At which pressure does the band gap of ZrHfPb2O6 (P4/mmm) reach 2.360 eV, within 0.006 eV? Calculations with PBE in Quantum ESPRESSO 7.5 answer this. Each run must use one of the following settings: 0, 3, 6 and 9 GPa.

Run 1 at 3 GPa: 2.416 eV.

The value is too high. With only one run the direction is unknown, so the next run probes 0 GPa and gives 2.362 eV.

With this result inside the tolerance, the search for 2.360 eV is complete.